For BiTeI (single layer), a mean nearest-neighbour distance of 3.0907 Å is targeted, with a tolerance of 0.0008 Å. The biaxial strain in its plane is varied, and each setting is calculated with PET-OMAD-S in UPET. The available runs cover the settings -0.75, 0, +0.75 and +1.5 %. No other setting can be run.

The first run, at 0 %, gives 3.0964 Å. The last result was too high. The correction follows from the fact that stretching a crystal usually moves its atoms apart. The next run was made at -0.75 %. This gave 3.0909 Å. With this result, the target of 3.0907 Å is met within the tolerance. The search is complete.